The question for ZrSi2O6 (C222) is which pressure puts its lattice parameter a at 5.0616 Å, allowing 0.0040 Å either way. We find out with rigid-ion Morse calculations in LAMMPS. The settings available for the runs were 0, 1.5, 3, 4.5 and 6 GPa, and no others.

Starting with 3 GPa, we get 5.0940 Å. The value so far is too high. Since pressure usually shortens the lattice parameters, the next setting should lie on the side that corrects this, so we try 6 GPa, which gives 5.0614 Å. That is close enough to the target of 5.0616 Å, and the search stops after two runs.